## Which biaxial strain in the (110) plane brings RbZnF3 (cubic perovskite) to the set band gap

The question is at which biaxial strain in the (110) plane the band gap of RbZnF3 (cubic perovskite) comes to 3.730 eV, within 0.005 eV. It is settled by PBEsol calculations run in Quantum ESPRESSO 7.5. Calculations are available at -1, 0, +1 and +2 % and at no other settings.

First run at 0 % gives 3.718 eV.

Too low. With one point the direction is unknown, so the next run is at +2 %, giving 3.603 eV.

That step went the wrong way. The next run, at -1 % on the other side, gives 3.730 eV.

The search ends with this run, as the result lies within the tolerance.